The goal is a mean nearest-neighbour distance of 3.16 Å for CsH (CsCl type), within 0.01 Å. We change the biaxial strain in the (111) plane and calculate the mean nearest-neighbour distance with vdW-DF-C09, using SIESTA 5.4.2. Only the settings 0, +1, +2 and +3 % can be used for the runs.

At 0 %, the first run gives 3.23 Å.

The first run used the setting at one end of the range, and its value is too high. Only settings on one side are left. The next run uses +1 %. It gives 3.21 Å.

A straight line through the last two points crosses the target near +3.5 %. The closest setting we can run is +3 %. It gives 3.16 Å.

This is within the tolerance, so the search ends.